Worked exercise: from a list of 13 films with (100) faces that contain antimony, identify one with a work function of 3.6 eV, give or take 0.1 eV. The calculations use PBEsol in VASP 6.6.1 and are done one by one.

Earlier calculations have provided the mean nearest-neighbour distance for every candidate. These are collected in the following table.

```
candidate        crystal structure                    film  mean nearest-neighbour distance (Å)
LaPd2Sb2(100)               P4/nmm                   7.0 Å                                 2.74
LaAgSb2(100)                P4/nmm                   8.8 Å                                 2.89
NaMnSb(100)                 P4/nmm                   4.3 Å                                 2.73
Cr2SbAs(100)                Pmn2_1                   3.6 Å                                 2.46
Os3Sb4As2(100)                   –  9 Å, As at the surface                                 2.48
LaInRh2Sb(100)                I4mm                   6.6 Å                                 2.62
NaZnSb(100)                 P4/nmm                   6.6 Å                                 2.81
Ga5Sb4As(100)                  I-4                   4.8 Å                                 2.65
SrCu2Sb2(100)               P4/nmm                   6.8 Å                                 2.73
In5Sb3P2(100)                    –  14 Å, P at the surface                                 2.82
AlGa2Sb2As(100)              I-4m2                   5.3 Å                                 2.73
Co2Sb(100)                  P4/nmm                   9.3 Å                                 2.44
TiGeSb(100)                 P4/nmm                   3.7 Å                                 2.62
```

Earlier results for films with (100) faces that contain antimony show that those with a larger mean nearest-neighbour distance mostly have a smaller work function. We use this to guide the choice. Starting with TiGeSb(100), the calculation gives 4.3 eV. Since the value is too high, we choose NaZnSb(100), with a larger mean nearest-neighbour distance of 2.81 Å, and obtain 3.5 eV. This is the crystal that meets the target of 3.6 eV, and we stop after two runs.